# Search over share of Se replaced by S for a set lattice parameter c in Ga2TeSe2 (I4_1md)

Aim: find the share of Se replaced by S at which Ga2TeSe2 (I4_1md) has a lattice parameter c of 10.70 Å, within 0.03 Å. The runs use PBEsol in VASP. Only 0, 25, 50, 75 and 100 % are on offer as run settings.

First run at 100 %: 10.09 Å. As the opening run used the end-most setting and the result was too low, the search can only go one way from here. 75 % gave 10.24 Å. Going the right way, though not yet far enough. At 50 % the result is 10.39 Å. That step helped but fell short, and the next run goes on to 25 %. Result: 10.54 Å. The last step went the right way but not far enough, so the next run is at 0 %, further on. It gives 10.69 Å. That is within the tolerance of the target, so the search stops here after five runs.